We look for a crystal with a change in volume per atom of 1.72 %, give or take 0.10 %, among 11 indium-doped crystals. The calculations use r2SCAN in the unnamed code and are done for one candidate at a time.

Earlier calculations give the distance to the site's neighbours of each candidate, listed in the table below.

| candidate | crystal structure | defect | mean distance to neighbours (Å) |
|---|---|---|---|
| LaScPd6 | P4/mmm | In-doped, cell of 32 atoms | 2.883 |
| SrSiO3 | C2/c | In-doped, cell of 30 atoms | 2.019 |
| Si4SnC5 | I-4m2 | In-doped, cell of 50 atoms | 2.169 |
| CaMgHf2P4 | P4/mmm | In-doped, cell of 64 atoms | 2.701 |
| TaW2C | R-3m | In-doped, cell of 28 atoms | 2.980 |
| TiSnS4 | Imma | In-doped, cell of 36 atoms | 2.628 |
| Ga2HgS4 | I-4 | In-doped, cell of 35 atoms | 2.567 |
| LiGe2N3 | Cmc2_1 | In-doped, cell of 36 atoms | 2.090 |
| MgF2 | P4_2/mnm | In-doped, cell of 24 atoms | 2.242 |
| Mg3Zn2O5 | Immm | In-doped, cell of 50 atoms | 2.190 |
| Si2N2O | Cmc2_1 | In-doped, cell of 40 atoms | 2.043 |

Earlier calculations on indium-doped crystals show that the change in volume per atom mostly decreases as the distance to the site's neighbours increases. This rule, which we apply only to indium-doped crystals, guides the choice. For the first candidate, In-doped Si4SnC5, we obtain a change in volume per atom of 0.08 %. The value falls short, which points to a crystal with a smaller distance to the site's neighbours. For In-doped SrSiO3 (distance to the site's neighbours 2.019 Å) the calculation yields 2.98 %. A straight line through the last two results puts the target at a distance to the site's neighbours of about 2.084 Å. Of the remaining crystals, In-doped LiGe2N3 comes nearest (2.090 Å), and it gives 2.88 %. At this point the search stops without a match. From the results so far and the rule that guided the search, the crystal we want should have a distance to the site's neighbours between 2.090 Å and 2.169 Å, yet none of the untried candidates falls in that range. The closest result came from In-doped LiGe2N3, with 2.88 %.